Finding the biaxial strain in the (001) plane that sets the mean nearest-neighbour distance of NiRuGe2 (Pmc2_1)

Which biaxial strain in the (001) plane brings the mean nearest-neighbour distance of NiRuGe2 (Pmc2_1) to 2.404 Å? We accept results within 0.001 Å. Each run is done with VASP at the r2SCAN level. Runs are only possible at -1.2, 0, +1.2 and +2.4 %.

We start at 0 %. The result is 2.389 Å.

The last result is too low. The relevant physics is that stretching a crystal usually moves its atoms apart. +2.4 % lies on the side this suggests. Its result is 2.403 Å.

That is close enough to 2.404 Å. We stop after two runs.